Adjusting strain along [111] under uniaxial stress to reach a chosen density in FeSi (P2_13)

Which strain along [111] under uniaxial stress brings the density of FeSi (P2_13) to 6.398 g/cm³, within 0.004 g/cm³? Calculations with SevenNet-0, done in SevenNet, settle this. Calculations can be done at -4.5, -3, -1.5 and 0 % and at no other setting.

At −1.5 %, the first run gives 6.365 g/cm³. Result so far: too low. From physics, stretching a crystal usually lowers its density. The search therefore continues with −4.5 %, which gives 6.422 g/cm³. Drawing a straight line through the last two results points to about −3.2 %. The next run is at −3 %, the nearest possible. It gives 6.395 g/cm³. The run at −3 % gives 6.395 g/cm³. This meets the target of 6.398 g/cm³. Total: three runs.